Searching crystals of space group R-3m for a wanted band gap

Which of these 13 crystals of space group R-3m has a band gap of 0.414 eV, within 0.090 eV? I calculated the band gap one candidate at a time with LDA in FLEUR MaX-R8.1. Before these calculations, the structures had been relaxed with PBE. For reference, the mean atomic mass of each candidate, known beforehand:

| candidate | mean atomic mass (u) |
|---|---|
| KYS2 | 48 |
| Li4SeS | 23 |
| ScGaN2 | 36 |
| InBi | 162 |
| NaBiO2 | 66 |
| YGa4N5 | 44 |
| LiErSe2 | 83 |
| ScInN2 | 47 |
| InCd3 | 113 |
| NaDyS2 | 62 |
| InCd2Ag4Pd | 110 |
| Al3Ni2 | 40 |
| ScAlN2 | 25 |

Guide for the choice: in earlier results for crystals of space group R-3m, those with a higher mean atomic mass mostly have a smaller band gap. First candidate: InBi. Its band gap comes out at 0.000 eV. That's too low, so next is a crystal with a lower mean atomic mass: InCd3, at 113 u. It gives 0.000 eV. Too low. Going to a lower mean atomic mass, I picked LiErSe2 (83 u), which gives 0.000 eV. The result is below the target, so the next candidate should have a lower mean atomic mass. NaDyS2 has 62 u and comes out at 0.000 eV. That's too low, so next is a crystal with a lower mean atomic mass: YGa4N5, at 44 u. It gives 0.443 eV. So this crystal is the one, and no further candidates need checking.